The question addressed here is which of 11 crystals of space group Pmn2_1 has a maximum zone-centre phonon frequency without LO shift of 637 cm⁻¹, within 40 cm⁻¹. The maximum zone-centre phonon frequency without LO shift is calculated for one candidate at a time with r2SCAN in the unnamed plane-wave code. For each candidate the mean nearest-neighbour distance is known from prior calculations, as set out below.

| candidate | mean nearest-neighbour distance (Å) |
|---|---|
| SiCN2 | 1.537 |
| ZnBeSe2 | 2.281 |
| ZnCu2SiS4 | 2.199 |
| VSnO4 | 1.926 |
| Ga2SbAs | 2.499 |
| In2TeS | 2.624 |
| CsRbPb2Cl6 | 2.953 |
| LuHO2 | 1.462 |
| Al2PN | 2.017 |
| Li3VO4 | 1.802 |
| Li3PO4 | 1.687 |

For crystals of space group Pmn2_1, the maximum zone-centre phonon frequency without LO shift has been found in most cases to decrease as the mean nearest-neighbour distance increases, which informs the selection of the next candidate.

1. For ZnCu2SiS4, the first candidate, the maximum zone-centre phonon frequency without LO shift is found to be 516 cm⁻¹.
2. Since the value falls short of the target, the search turns to a crystal with a smaller mean nearest-neighbour distance, namely Al2PN (2.017 Å). The result is 636 cm⁻¹.

The result matches the target of 637 cm⁻¹, so this crystal is the one sought, found after two runs.